The task is to find which of 12 films that contain sulfur has an ionisation energy of 6.326 eV, within 0.060 eV. Single-candidate runs with r2SCAN in VASP are used. Earlier calculations give the following values of the band gap for the candidates.

| candidate | crystal structure | film | band gap (eV) |
|---|---|---|---|
| BaMoS4(001) | I4_1/a | 8.1 Å | 1.632 |
| CdPbTeS(11-20) | R3m | 4.2 Å | 2.044 |
| CdZnS2(110) | I-42d | 4.0 Å | 2.825 |
| Pb4Te2SeS(010) | C2/m | 11.0 Å | 0.476 |
| K2S3(100) | Cmc2_1 | 7.2 Å | 2.027 |
| BPS4(100) | I-4 | 10.6 Å | 2.430 |
| MgBeHgS3(11-20) | P3m1 | 5.8 Å | 2.470 |
| Cu2SiSeS2(010) | Imm2 | 22.0 Å | 0.560 |
| HfSnS4(110) | Imma | 5.1 Å | 1.565 |
| KSbS2(001) | C2/c | 8.8 Å | 1.613 |
| Li2S(110) | antifluorite | 10.1 Å | 3.994 |
| ZnCd2S3(100) | C2 | 6.0 Å | 2.364 |

For films that contain sulfur, earlier results indicate that the ionisation energy is mostly higher when the band gap is larger. This is used to select candidates. Run 1: Cu2SiSeS2(010), ionisation energy 4.652 eV. The value is below the target. The next candidate, CdZnS2(110), has a larger band gap (2.825 eV) and gives 6.325 eV. With a deviation from 6.326 eV inside the tolerance, this crystal is the one sought.